## Which of the crystals of space group P6/mmm has the required density

We searched 12 crystals of space group P6/mmm for a density of 4.09 g/cm³ (tolerance 0.30 g/cm³), calculating one candidate after another with PBE in VASP 6.6.1. Each candidate's mean atomic mass, already known, is given below.

```
candidate  mean atomic mass (u)
Sr2V                         75
Ca2Ge2N                      48
TlSe2                       121
YSi2                         48
MgSi3N                       25
Ag3Cl2                       79
Cd2TeO                       92
Ta2Tl                       189
Ca2H3                        17
Pd3PtB2                      89
Li2SiN3                      14
Te3O2                        83
```

Going by earlier results for crystals of space group P6/mmm, candidates with a higher mean atomic mass should mostly have a higher density, so the choice is made on that basis.

1. First up is Te3O2: its density comes out at 5.81 g/cm³.
2. Above the target, hence a lower mean atomic mass: Sr2V, with 75 u, gives 3.93 g/cm³.

This meets the target of 4.09 g/cm³, so it is the crystal in question.